# Lattice parameter a of Mg3Zn2O5 (R-3m) as a function of pressure

This search determines the pressure that gives Mg3Zn2O5 (R-3m) a lattice parameter a of 2.956 Å within 0.002 Å. Each run is a rigid-ion Morse calculation in LAMMPS. The available settings are limited to 0, 2, 4 and 8 GPa.

A first run at 2 GPa yields 2.966 Å. The last result is too high. Given that pressure usually shortens the lattice parameters, the search moves to 4 GPa. This setting yields 2.956 Å. With this result the target of 2.956 Å is met within the tolerance, after two runs in total.